We searched 11 crystals of space group R-3m for one with an elastic constant C33 of 148.36 GPa, within 10.00 GPa, computing the elastic constant C33 of each candidate in turn with PET-OMAD-S in UPET. Earlier calculations provide the mean nearest-neighbour distance for the candidates, as summarised in the table.

```
candidate   mean nearest-neighbour distance (Å)
RuWN2                                    2.1429
SrNiCl6                                  2.3145
Cu3AgRu4                                 2.6250
RbLaCl4                                  2.9293
NbMo3                                    2.7359
Hf2AgN3                                  2.1169
KLaTe2                                   3.2833
Y6ScAlN8                                 2.3432
Sr2CdHg4Sn                               3.1437
K4HgP2                                   2.8876
AlAuTe2                                  2.8524
```

In earlier results for crystals of space group R-3m, the elastic constant C33 was mostly lower where the mean nearest-neighbour distance was larger. The search uses this as a guide.

The search began with KLaTe2, with a result of 36.32 GPa.

The value is below the target, and the next candidate therefore has a smaller mean nearest-neighbour distance. For RbLaCl4, with 2.9293 Å, the result is 37.47 GPa.

Since the result is too low, we chose NbMo3, whose mean nearest-neighbour distance is smaller at 2.7359 Å, and obtained 312.80 GPa.

Joining the last two results by a straight line suggests a mean nearest-neighbour distance of roughly 2.8514 Å. The closest remaining candidate is AlAuTe2, at 2.8524 Å, which yields 100.91 GPa.

Taken together, the results so far and the rule guiding the search place the wanted crystal at a mean nearest-neighbour distance between 2.7359 Å and 2.8524 Å, but none of the remaining untried candidates falls in that range. The closest result was that of AlAuTe2, at 100.91 GPa, so the search ends here after four runs without a match.